Among 11 crystals that contain germanium, which one reaches a minimum direct gap of 2.224 eV, within 0.200 eV? Candidates are calculated one by one with LDA in Quantum ESPRESSO 7.5. Structures came from an earlier relaxation with PBEsol. Each candidate's mean atomic mass is already available and listed here.

```
candidate,structure,mean atomic mass (u)
Si3Ge,P2_1/m,39.22
TaNbGeO6,P4_2nm,49.16
SiGe,C2/m,50.36
Si3Ge3N8,P-6,29.59
Si2GeSnO8,Imm2,31.29
Ge3N4,P6_3/m,39.13
Si11Ge,P3m1,31.80
Ge2SiN4,Cc,32.77
K2GeF6,P-3m1,29.42
Si2GeO6,C222,24.98
NaLiTa2Ge2O10,C2,43.57
```

To pick the next candidate, it helps that earlier results for crystals that contain germanium show the minimum direct gap mostly falling as the mean atomic mass rises: a higher mean atomic mass tends to mean a smaller minimum direct gap.

For Si2GeO6, the first candidate, the calculation gives 4.551 eV. Since the result is above the target, I picked Ge3N4, with a higher mean atomic mass of 39.13 u, and got 2.154 eV. Close enough: this is the crystal that was wanted.